Searching crystals that contain rhenium for a chosen density of states near the Fermi level

This entry searches 11 crystals that contain rhenium for a density of states near the Fermi level of 0.467 states/eV per atom. A deviation of 0.010 states/eV per atom is accepted. Each candidate is calculated in turn with PBEsol in FLEUR MaX-R8.1. These calculations start from structures relaxed with PBE+D3(BJ).

The table gives the known mean atomic mass for every candidate.

| candidate | structure | mean atomic mass (u) |
|---|---|---|
| Re2SeS3 | P3m1 | 91.3 |
| TaReSe4 | P-6m2 | 113.8 |
| ZrReS4 | P-6m2 | 67.6 |
| ReMoSe2S2 | P3m1 | 84.0 |
| Re2Se3S | P3m1 | 106.9 |
| Re2TeS3 | P3m1 | 99.4 |
| ReWSeS3 | P3m1 | 90.9 |
| ReMoS4 | Cm | 68.4 |
| Re2TeSe2S | P3m1 | 115.0 |
| ReTeSe | P6_3mc | 130.9 |
| ReTeS | P6_3mc | 115.3 |

Earlier results for crystals that contain rhenium show a trend. Those with a higher mean atomic mass mostly have a higher density of states near the Fermi level. This guides the choice of candidate.

Candidate one is ReMoS4. The calculated value is 0.432 states/eV per atom. A result that is too low calls for a higher mean atomic mass. The candidate ReWSeS3 has 90.9 u. It yields 0.597 states/eV per atom. The value is too high. The search moves to a lower mean atomic mass. For ReMoSe2S2, with 84.0 u, the result is 0.473 states/eV per atom. With 0.473 states/eV per atom, ReMoSe2S2 lies within the tolerance. The search is complete after three runs.